Among 15 films with (010) faces that contain tantalum, we look for one whose work function is 4.36 eV, to within 0.04 eV. Each candidate is calculated separately with PBEsol, using the unnamed code. Earlier calculations provide the mean nearest-neighbour distance of every candidate, which we collect here.

```
candidate        crystal structure    film  mean nearest-neighbour distance (Å)
TaWMoP3(010)                  Amm2   4.9 Å                               2.4415
Ta2As3P(010)                    Cm  10.0 Å                               2.5252
ZrTa(010)                     Cmmm   7.2 Å                               2.8440
TaWMo3(010)                     Cm   8.9 Å                               2.6548
Hf2Ta3C5(010)                 Immm   9.0 Å                               2.1661
HfTa2Nb2C5(010)               Imm2   4.5 Å                               2.1479
TaWN2(010)                      Cm   7.6 Å                               1.9777
TiTaSi2(010)                Pmc2_1   5.0 Å                               2.4846
HfTa2NbC4(010)                C2/m   4.8 Å                               2.1618
TaNb(010)                     Cmmm   9.3 Å                               2.7536
Ta3WMo2(010)                  Amm2   9.6 Å                               2.6088
TaNbVWO8(010)                 Imm2  10.2 Å                               1.9183
TaNbAsP(010)                  Imm2   8.5 Å                               2.5082
TiTa2NbO8(010)                Imm2  10.3 Å                               1.9347
TaVO4(010)                    Cmmm   6.7 Å                               1.9202
```

For films with (010) faces that contain tantalum, earlier results suggest a simple trend: the mean nearest-neighbour distance and the work function tend to rise together, so a larger mean nearest-neighbour distance mostly means a larger work function. We let this trend guide the search.

We start the search with Ta3WMo2(010) and obtain 4.03 eV. The result is below the target. We therefore choose a candidate with a larger mean nearest-neighbour distance, namely ZrTa(010) at 2.8440 Å, and obtain 4.35 eV. The result lies within the tolerance, which makes this the crystal sought. No further candidates need to be checked.